The question here: at what biaxial strain in the (001) plane does the density of HfSiS (P4/nmm) reach 8.273 g/cm³, within 0.020 g/cm³? We answer it with PBEsol calculations in Quantum ESPRESSO. In this set of calculations, runs are possible at -1, 0, +1 and +2 % and nowhere in between.

Starting at 0 %, we obtain 8.165 g/cm³. The current value is too low. From physics, stretching a crystal usually lowers its density, so the search moves on to −1 %. The result is 8.270 g/cm³. That meets the target, so we stop after two runs.